We sought the share of Sc replaced by Al at which the band gap of Y2Sc3InN6 (C2/m) reaches 1.4 eV, within 0.1 eV, using LDA calculations in GPAW. The crystal structures used here had previously been relaxed with r2SCAN. Only the settings 0, 33.3, 66.7 and 100 % are accessible in the present set of runs.

A first calculation at 0 % results in 0.5 eV. 33.3 % was tried next, because the first run, made at the end of the range of settings, gave a value that was too low and left candidates on one side only. It gave 0.8 eV. A straight line through the last two runs reaches the target at about 100 %. The nearest available setting, 100 %, gives 1.4 eV. This lies within the tolerance, and the search for 1.4 eV ended after three runs.

The runs described above are listed below in the order in which they were performed.

```
share replaced (%)	band gap (eV)
0	0.5
33.3	0.8
100	1.4
```